Task: find the strain along [110] under uniaxial stress that gave SrSn2PbO6 (I-42m) a minimum direct gap of 1.625 eV, to within 0.006 eV. The calculations were done with PBE in CP2K. Runs could be carried out only at -1.5, -1, -0.5 and 0 %, so the search was restricted to these settings.

At 0 %, the first calculation gave 1.579 eV. With the first run at the end of the available range and its result too low, every remaining candidate lay on one side. We took -1 % next and obtained 1.636 eV. With the target between the values at -1 % and 0 %, the next setting was -0.5 %, in between. It gave 1.608 eV. Between -1 % and -0.5 % there were no further settings to try. The target, 1.625 eV, lay between their results, and both missed it by more than the tolerance. The closest result was 1.636 eV, from -1 %. A linear interpolation reached the target at about -0.80 %.

The following table summarises the runs in the order in which they were done.

\begin{tabular}{lr}
\hline
strain (\%) & minimum direct gap (eV) \\
\hline
0 & 1.579 \\
-1 & 1.636 \\
-0.5 & 1.608 \\
\hline
\end{tabular}